The question here is which of 10 crystals that contain bismuth has an effective hole mass of 1.31 mₑ, within 0.10 mₑ. We calculate the effective hole mass one candidate at a time with PBEsol in VASP 6.6.1.

Earlier calculations give us the band gap of every candidate, as listed here:

```
candidate,structure,band gap (eV)
Ca4Bi2O,I4/mmm,0.730
CaBiAsO6,P312,1.618
NaLaMg4Bi4,P2/m,0.479
TaBi2SbO8,P2/c,2.364
BaBi2Cl8,C2/m,2.672
NbBiO4,P-4m2,0.551
ZrWBi2O8,C2,2.025
Ba2VBiO6,I4/m,0.805
LiZr2BiO6,R3,3.103
CsBiS2,R-3m,1.218
```

Earlier results for crystals that contain bismuth show that those with a larger band gap mostly have a larger effective hole mass, and we use this to guide the choice. Our first choice is Ca4Bi2O, and we get 0.18 mₑ. This is below the target. The next crystal is CaBiAsO6, whose band gap of 1.618 eV is larger. It gives 3.71 mₑ. From the last two results, a straight line says we need a band gap of roughly 1.014 eV. Among the remaining crystals, CsBiS2 is nearest with 1.218 eV. Its result is 0.72 mₑ. One thing to write down before we move on: this search finished without a hit. The rule we searched by and the numbers so far both point to a band gap between 1.218 eV and 1.618 eV, yet none of the candidates left untried has one in that range. Of everything we ran, CsBiS2 came closest, at 0.72 mₑ.